### Screening single layers by ionisation energy

The target was an ionisation energy of 6.15 eV, within 0.09 eV, among 13 single layers. Calculations used r2SCAN+D4 in VASP 6.6.1, one candidate at a time. All structures were taken from prior relaxations with PBE+D3(BJ).

For reference, the candidates' band gaps from earlier calculations were as follows.

```
candidate    band gap (eV)
CdBr2                 3.93
LiIO4                 3.10
BiSb3Te4Se2           0.93
SI2O6                 2.45
Bi2Se3                1.27
Sb2S3                 0.97
Bi2S3                 1.46
Bi2Te3                1.37
InSe                  2.11
BiClO                 3.20
GaSe                  2.54
InBiTeSe2             0.71
Bi3SbTe6              1.21
```

Earlier results for single layers showed that those with a larger band gap mostly had a higher ionisation energy. This trend guided the choice of candidates.

1. The first calculation, for LiIO4, returned 8.93 eV.
2. Since the value exceeded the target, InBiTeSe2 was chosen for its smaller band gap of 0.71 eV. Its result was 5.54 eV.
3. A straight line through the two latest results set the target near a band gap of 1.14 eV, so Bi3SbTe6, at 1.21 eV, was calculated next. It gave 5.43 eV.
4. Against expectation, Bi3SbTe6 moved the result away from the target, showing that the band gap did not account for everything. The search continued. Since the value fell short of the target, InSe was chosen for its larger band gap of 2.11 eV. Its result was 6.30 eV.
5. Too high. A smaller band gap was sought, and Bi2S3, at 1.46 eV, gave 6.65 eV.
6. Bi2S3 did not follow the rule of thumb: its result moved away from the target. Factors besides the band gap played a part, and further candidates were calculated. Since the value exceeded the target, Bi2Se3 was chosen for its smaller band gap of 1.27 eV. Its result was 6.19 eV.

The match was found here, after six runs.